### Crystals of three elements and their transverse speeds of sound: finding a match

The question is which of 10 crystals of three elements has a transverse speed of sound of 8.64 km/s, within 0.10 km/s. We calculate the transverse speed of sound with SOGGA11 in VASP, one candidate at a time.

For each candidate the mean atomic mass is already available, as listed below.

| candidate | structure | mean atomic mass (u) |
|---|---|---|
| RuSbO3 | R3c | 54 |
| V2SnC | P6_3/mmc | 58 |
| Ca2AuP | Heusler | 77 |
| Ba2AuP | Heusler | 126 |
| ZnSnAs2 | I-42d | 83 |
| ZnGeAs2 | I-42d | 72 |
| B3PN2 | Imm2 | 15 |
| Mg3BN3 | P4/mmm | 18 |
| Sr2AuP | Heusler | 101 |
| ScInN2 | P4/nmm | 47 |

So for crystals of three elements, the earlier results suggest a rule: when the mean atomic mass is higher, the transverse speed of sound is mostly lower. We use that to pick candidates.

1. The first candidate is ZnGeAs2, which gives 2.42 km/s.
2. Since that's too low, we look for a lower mean atomic mass. For B3PN2 the mean atomic mass is 15 u, and the result is 8.68 km/s.

So this crystal is the match, and the search ends after two runs.